The question here is which of 11 crystals that contain cadmium reaches a minimum optical phonon frequency of 48 cm⁻¹, give or take 1 cm⁻¹. We calculated the minimum optical phonon frequency one candidate at a time, using LDA in GPAW.

The table below lists the volume per atom of each candidate, taken from earlier calculations.

| candidate | volume per atom (Å³) |
|---|---|
| CdPb2Se3 (P-3m1) | 25.335 |
| Cd3Te2Se (P3m1) | 30.645 |
| ZnCdTeSe (P3m1) | 26.805 |
| CdPbTeSe (R3m) | 26.536 |
| CdPbSe2 (R-3m) | 24.338 |
| Cd2SeS (P-4m2) | 25.314 |
| ZnCdTe2 (R3m) | 29.558 |
| Cd2SnS3 (P-3m1) | 20.272 |
| ZnCdSeS (R3m) | 22.567 |
| CdSnTeSe (Pmm2) | 26.445 |
| CdS (wurtzite) | 23.743 |

To pick candidates, we used a trend from earlier results for crystals that contain cadmium. There, a larger volume per atom mostly comes with a lower minimum optical phonon frequency. First we calculated ZnCdTeSe: 33 cm⁻¹. Since this is too low, the next candidate should have a smaller volume per atom. We chose CdS (23.743 Å³) and got 42 cm⁻¹. A straight line through the last two results puts the target at a volume per atom of about 21.702 Å³. Of the candidates left, ZnCdSeS comes nearest (22.567 Å³), and it gives 48 cm⁻¹. That is close enough, so this is the one.